The question was at which pressure the density of Si4Ge4PbC (R3m) would be 5.43 g/cm³, with a tolerance of 0.03 g/cm³. It was answered by runs with PBE+rVV10L in VASP. At no setting other than 0, 2, 4 and 6 GPa was a run possible.

At 0 GPa, the starting point, the result was 4.90 g/cm³. It was known that pressure raises the density. As the value was too low, 2 GPa was chosen next, and it gave 5.07 g/cm³. A linear estimate from the last two runs gave about 6.2 GPa, and the calculation was therefore made at 6 GPa, the nearest setting, yielding 5.41 g/cm³. With this value inside the tolerance, the search was complete after three runs.